We search 12 crystals that contain gallium for one whose minimum direct gap equals 0.35 eV within 0.08 eV. Each candidate in turn gets a calculation with PBEsol in FLEUR. The crystal structures come from an earlier relaxation with PBE.

We start from the mean atomic mass of each candidate, which the table gives:

```json
[
  {"candidate": "AlGa5P6 (P3m1)", "mean atomic mass (u)": 47},
  {"candidate": "ScGaIn2N4 (P3m1)", "mean atomic mass (u)": 50},
  {"candidate": "Ga4As3P (Pmm2)", "mean atomic mass (u)": 67},
  {"candidate": "AlGaCu2O4 (P-3m1)", "mean atomic mass (u)": 36},
  {"candidate": "AlGaAg2O4 (P-3m1)", "mean atomic mass (u)": 47},
  {"candidate": "Al2GaInO6 (R3)", "mean atomic mass (u)": 33},
  {"candidate": "Ga3AlN4 (R-3m)", "mean atomic mass (u)": 37},
  {"candidate": "Ga2O3 (P-3m1)", "mean atomic mass (u)": 37},
  {"candidate": "ScAlGaN3 (Imm2)", "mean atomic mass (u)": 31},
  {"candidate": "GaInP2 (P3m1)", "mean atomic mass (u)": 62},
  {"candidate": "Al2GaAs2P (P3m1)", "mean atomic mass (u)": 51},
  {"candidate": "Sc3GaN4 (Cmmm)", "mean atomic mass (u)": 33}
]
```

Earlier results for crystals that contain gallium show that those with a higher mean atomic mass mostly have a smaller minimum direct gap, and this guides the choice of the next candidate. Starting with Sc3GaN4, we find a minimum direct gap of 0.46 eV. Since the value is too high, we choose AlGaCu2O4, with a higher mean atomic mass of 36 u. The calculation gives 1.87 eV. With AlGaCu2O4, the result departs from the target despite the rule of thumb, so the mean atomic mass alone does not settle it. A higher mean atomic mass should bring the value down, so we try GaInP2 (62 u) and find 0.43 eV. This crystal is therefore the one the search looks for.